**Shortest interatomic distance of MoSi2 (I4/mmm) as a function of pressure**

For MoSi2 (I4/mmm), the pressure is sought that gives a shortest interatomic distance of 2.547 Å, with a tolerance of 0.004 Å. All runs use r2SCAN in the unnamed code. Calculations can be carried out at the following settings only: -2, -1, 0, 0.7, 1.5, 3, 7, 10, 15, 30, 50, 75 and 100 GPa.

An initial run at 0 GPa returns 2.575 Å. The current result is too high. It is known that pressure usually brings the atoms closer together, so the search moves to 1.5 GPa, where the value is 2.572 Å. A straight line through the last two runs reaches the target at about 14.00 GPa. The nearest available setting is 15 GPa, which gives 2.547 Å. This is within the tolerance, and the search ends.